Suppose we need Al2GaAs2P (Cm) with a lattice parameter c of 5.6325 Å, within 0.0030 Å. Which share of P replaced by Te achieves this? Calculations with PET-OMAD-S in UPET will tell. Calculations are available only at the following settings: 0, 11.11, 16.67 and 25 %.

The first run, at 11.11 %, gives 5.6224 Å. Because the result is too low and one run gives no direction, we add a run at 0 %, which yields 5.6000 Å. Next, a straight line through the two latest points suggests about 16.1 %. The nearest available choice, 16.67 %, yields 5.6334 Å. With this result inside the tolerance, the search ends after three runs.

For reference, all runs from this exercise are collected here in the order they were carried out.

| share replaced (%) | c (Å) |
|---|---|
| 11.11 | 5.6224 |
| 0 | 5.6000 |
| 16.67 | 5.6334 |